Which of 12 films with (111) faces has a surface energy of 1.58 J/m², within 0.09 J/m²? The surface energy is calculated with PBEsol in Quantum ESPRESSO 7.5, one candidate at a time. The mean nearest-neighbour distance of the candidates, taken from earlier calculations, is listed below.

```
candidate,crystal structure,film,mean nearest-neighbour distance (Å)
SrCl2(111),fluorite,4.0 Å,3.02
MnPt3(111),Cu3Au type,6.7 Å,2.71
CrAu3(111),Cu3Au type,4.7 Å,2.76
K2MoCl6(111),Fm-3m,16.8 Å,2.59
BaCl2(111),fluorite,8.4 Å,3.11
La3Mg(111),Cu3Au type,11.6 Å,3.43
Zr3Al(111),Cu3Au type,10.0 Å,2.97
Co(111),fcc,10.0 Å,2.42
AgAu3(111),Cu3Au type,9.4 Å,2.86
Cu(111),fcc,12.4 Å,2.51
LiAu3(111),Cu3Au type,6.9 Å,2.79
NiW3(111),Cu3Au type,8.9 Å,2.68
```

In earlier results for films with (111) faces, mean nearest-neighbour distance and surface energy mostly move in opposite directions, a larger mean nearest-neighbour distance coming with lower values of surface energy. The next candidate is chosen accordingly.

First comes SrCl2(111), which gives 0.22 J/m². That is too low, so a crystal with a smaller mean nearest-neighbour distance comes next: K2MoCl6(111), with 2.59 Å. It gives 0.07 J/m². Against the rule of thumb, K2MoCl6(111) moved the result away from the target. The mean nearest-neighbour distance alone does not decide, and the search continues. Being below the target, this result leads us to Co(111), which has a smaller mean nearest-neighbour distance of 2.42 Å. The calculation returns 2.50 J/m². A straight line through the last two results puts the target at a mean nearest-neighbour distance of about 2.48 Å. Of the crystals left, Cu(111) comes nearest (2.51 Å), and it gives 1.62 J/m². Being close enough to 1.58 J/m², this crystal ends the search.